# Finding the pressure that gives SnPb4Se2S3 (I4/mmm) a target volume per atom

Target: a volume per atom of 25.517 Å³ for SnPb4Se2S3 (I4/mmm), give or take 0.080 Å³. The setting to find is the pressure. Calculations are done with PET-OMAD-S in UPET 0.3.1. The available settings are 0, 1, 2 and 4 GPa. There are no runs at any other setting.

At 0 GPa, the result is 26.441 Å³. The value so far is too high. Since pressure lowers the volume per atom, the next setting to try is 1 GPa, on the side that this points to. It gives 25.966 Å³. On a straight line through the last two results, the target sits at about 1.9 GPa. At 2 GPa, the nearest setting, we get 25.532 Å³. This lies within the tolerance of the target, and the search is done.